The question is this. At which pressure does the maximum zone-centre phonon frequency without LO shift of Li2HfF6 (P-31m) reach 598 cm⁻¹, within 2 cm⁻¹? Calculations with PBEsol in Quantum ESPRESSO will answer it. Calculations are available only at the following settings: 0, 3, 6 and 9 GPa.

We begin at 0 GPa. The result is 582 cm⁻¹. The value from the first run is too low. That run used the outermost setting, so nothing lies further in that direction. We therefore turn to 3 GPa, and obtain 598 cm⁻¹. That value falls within the tolerance, and the search stops here.